## Which of the crystals of four elements has the wanted mean nearest-neighbour distance?

We have 11 crystals of four elements and want one with a mean nearest-neighbour distance of 2.139 Å, within 0.020 Å. The mean nearest-neighbour distance is calculated for one candidate at a time, with MACE-MPA-0 using MACE. The following table lists the candidates together with their mean atomic mass, which is already known.

```
candidate   structure  mean atomic mass (u)
ZrVMoSi6           P2                  45.2
BaSnSO2        P4/mmm                  64.0
LuScAl2O6      P2_1/c                  37.0
YSc2Al2N5        R-3m                  30.3
In2CuSe3Br         P1                  87.1
Ga2Cu2Te3S         Pc                  85.2
Sr2MgOsO6       Fm-3m                  48.6
MnFeCo2Ni4       Pmm2                  57.9
VMn3Al2B4          Cm                  31.3
Hf2Ti3CN4         R3m                  56.9
BaNbNO2          P4mm                  55.2
```

Earlier results for crystals of four elements show that those with a higher mean atomic mass mostly have a larger mean nearest-neighbour distance, and this guides the choice of candidates.

1. The search starts with Hf2Ti3CN4, which gives 2.178 Å.
2. Too high. Sr2MgOsO6, with a lower mean atomic mass of 48.6 u, comes next. It yields 2.126 Å.

That is close enough to 2.139 Å, and the search ends with this crystal.